The question was at which thickness of a film with (010) faces the density of states near the Fermi level of FeCoNi (Imm2) reached 1.194 states/eV per atom, within 0.004 states/eV per atom. I answered it with calculations using PBEsol in VASP 6.6.1. The calculations could only be run at 3.5, 5.3, 7 and 8.8 Å.

I started at 7 Å, which gave 1.202 states/eV per atom. This was too high. With only one result I could not tell which way to move, so the second run was at 8.8 Å, giving 1.191 states/eV per atom. The result was within the tolerance, which ended the search after two runs.